Finding the strain along [001] under uniaxial stress that gives LuF3 (ReO3 type) a chosen minimum direct gap

Here we search for one setting. What strain along [001] under uniaxial stress brings the minimum direct gap of LuF3 (ReO3 type) to 6.631 eV? We accept any result within 0.007 eV. The runs use VASP 6.6.1 with r2SCAN+D4. The answer must come from the settings we can actually run. Those are -1.2, 0, +1.2 and +2.4 %, and only those.

Run one, at +2.4 %, gives 6.711 eV. We started at the extreme setting. The value was too high. So we can only move in one direction, and 0 % comes next. It gives 6.633 eV. This is within the tolerance, and the search ends. In total we made two runs.